Here we look for a crystal with a volume per atom of 20.4 Å³, within 0.3 Å³, among 16 crystals of space group I4mm that contain oxygen. One candidate at a time is calculated with PBEsol using VASP.

The following table shows the mean atomic mass of each candidate, known in advance.

```
candidate      mean atomic mass (u)
WGeO5                          48.1
TiNbSn2O6                      47.4
ZrHf3Pb4O12                    82.4
SrTi2PbO6                      48.7
BaZrCuO4                       50.9
ZrTi2N2O                       38.5
BaPb3O4                       102.9
CaLaAlO4                       38.6
Na2TlAgO2                      65.0
ZrTiGe2O6                      38.0
W3MoO12                        52.5
BaSr2CaSb2O                    87.5
SrCaTi2O6                      31.9
Ba2CaTi4PbO12                  45.3
SrZnOsO4                       58.2
CdCu2GeO4                      47.0
```

Earlier results for crystals of space group I4mm that contain oxygen show that those with a higher mean atomic mass mostly have a larger volume per atom. We can use this to guide the choice.

First on the list is ZrHf3Pb4O12, which gives a volume per atom of 14.1 Å³. That falls short, so the next candidate is BaPb3O4, with a higher mean atomic mass of 102.9 u. Its result is 20.3 Å³. This crystal matches the target, which ends the search after two runs.